### Finding a crystal with a given Fermi velocity among crystals that contain sulfur

Goal: among 10 crystals that contain sulfur, find one whose Fermi velocity is 3.31 ×10⁵ m/s within 0.20 ×10⁵ m/s. Method: PBEsol calculations in GPAW 26.7.0, one candidate after another. Before these calculations, the structures had been relaxed with PBE, which is a different method. The mean atomic mass is known for all candidates and is given below.

```
candidate,structure,mean atomic mass (u)
Cd2TeS,R-3m,96.1
Mn2TeS,P-6m2,67.4
TiCuS2,P-3m1,43.9
LiZrS2,R3m,40.6
InTlSeS,P4/mmm,107.6
Co2SO,R-3m,41.5
GaTlSeS,P4/mmm,96.3
FeS,zinc blende,44.0
VCuS2,P-3m1,44.7
Fe2SO,R-3m,39.9
```

Earlier results for crystals that contain sulfur show that those with a higher mean atomic mass mostly have a higher Fermi velocity. This rule guides the choice of the next candidate. Starting with Fe2SO, we obtain 1.43 ×10⁵ m/s. The result is below the target. The next choice is a crystal with a higher mean atomic mass: Mn2TeS, at 67.4 u. It gives 3.30 ×10⁵ m/s. The value is within the tolerance. This crystal is therefore the one sought, and the search ends after two runs.